## Selection among films that contain sulfur by surface energy

Calculations with CHGNet 0.3.0 in the chgnet package, performed for one candidate at a time, were used to find which of 10 films that contain sulfur has a surface energy of 0.821 J/m², within 0.030 J/m².

Earlier calculations provide the mean nearest-neighbour distance for every candidate, as given below.

| candidate | crystal structure | film | mean nearest-neighbour distance (Å) |
|---|---|---|---|
| CeAsS(100) | P4/nmm | 3.9 Å | 2.68 |
| ZnS(10-10) | P6_3mc | 4.4 Å | 2.22 |
| Zn2SeS(11-20) | R3m | 3.9 Å | 2.31 |
| HfSO(001) | P2_13 | 11.3 Å | 2.19 |
| LiNbS2(11-20) | P6_3/mmc | 8.3 Å | 2.46 |
| Ga2S3(010) | Cc | 6.4 Å | 2.26 |
| CdHgTeS(11-20) | P3m1 | 4.4 Å | 2.56 |
| Pd4S(100) | P-42_1c | 7.8 Å | 2.29 |
| Hf2S3O(001) | P2_1 | 19.7 Å | 2.26 |
| NaBiS2(11-20) | R-3m | 8.1 Å | 2.68 |

In earlier results for films that contain sulfur, those with a larger mean nearest-neighbour distance were mostly found to have a lower surface energy, and the candidates were selected accordingly.

We began with Zn2SeS(11-20), whose surface energy comes out as 0.250 J/m². Next, HfSO(001) was chosen for its smaller mean nearest-neighbour distance of 2.19 Å, since the previous value was too low. It yields 0.836 J/m². Accordingly, this is the crystal being sought, found after two runs.